In this search, the setting that changes is the share of Sn replaced by Si, and the goal is a density of states near the Fermi level of 0.433 states/eV per atom for Sn (I4_1/amd), within 0.004 states/eV per atom. All runs use LDA in SIESTA. Only the following settings can be computed: 0, 12.5, 50, 75 and 100 %.

Starting at 50 %, the calculation returns 0.404 states/eV per atom. The value is below the target, but from one run we cannot yet tell which way the setting should change. A second run at 75 % gives 0.370 states/eV per atom. Drawing a straight line through the two most recent results points to about 29 %. We take the closest setting, 12.5 %, and get 0.421 states/eV per atom. The direction was right and the step too small. At 0 %, further along, the result is 0.433 states/eV per atom. That result lies within the tolerance, and the search ends here, after four runs.

The following table gathers the runs from the account above, from first to last.

```
share replaced (%)  DOS within 0.4 eV of the Fermi level (states/eV per atom)
50                                                                      0.404
75                                                                      0.370
12.5                                                                    0.421
0                                                                       0.433
```